The question is at which pressure the minimum optical phonon frequency of CoSe (NiAs type) reaches 117.8 cm⁻¹, within 0.9 cm⁻¹. Calculations with PBEsol in VASP answer it. Calculations are available only at 0, 2, 4 and 8 GPa, so the answer must be chosen from these settings.

The search begins at 0 GPa with a value of 99.8 cm⁻¹.

The value from the first run, made at a limiting setting, falls below the target. The search therefore continues on the only side left, where 4 GPa gives 109.4 cm⁻¹.

A linear estimate from the last two results puts the target at about 7.5 GPa, so the run is made at 8 GPa, the closest setting available, and gives 117.4 cm⁻¹.

The result is within the tolerance, which ends the search after three runs.

For reference, the runs described above are listed below in the order of execution.

| pressure (GPa) | min. optical phonon at Γ (cm⁻¹) |
|---|---|
| 0 | 99.8 |
| 4 | 109.4 |
| 8 | 117.4 |